The question was which pressure brings the mean nearest-neighbour distance of Al6Sb2As3P (P3m1) to 2.43 Å, give or take 0.01 Å. I answered it with PET-OMat-S runs in UPET. We can only run it at 0, 2, 4 and 6 GPa.

I started at 4 GPa. That gave 2.45 Å.

We are too high at this point. It is known that pressure usually brings the atoms closer together. That points to 6 GPa, which gives 2.43 Å.

So 6 GPa does it, with 2.43 Å. In total I needed two runs.